**Volume per atom of AlCu2Ag2 (R3m) as a function of strain along [0001] under uniaxial stress**

Problem: find the strain along [0001] under uniaxial stress at which the volume per atom of AlCu2Ag2 (R3m) reaches 15.30 Å³ within 0.01 Å³. The volume per atom is calculated with EAM in LAMMPS 22 Jul 2025. Runs can be performed at 0, +1.2, +2.4 and +3.6 %, and at no other setting.

Run 1: at 0 %, result 15.15 Å³. Present result: too low. Relevant relation: stretching a crystal usually gives it more volume. Next setting: +1.2 %. Result at +1.2 %: 15.22 Å³.

A straight line through the two most recent runs puts the target at roughly +2.6 %. The next run uses +2.4 %, the closest possible setting, and yields 15.30 Å³. The deviation from 15.30 Å³ is within the tolerance. The search is complete after three runs.

The table gives every run in order of execution.

| strain (%) | volume per atom (Å³) |
|---|---|
| 0 | 15.15 |
| 1.2 | 15.22 |
| 2.4 | 15.30 |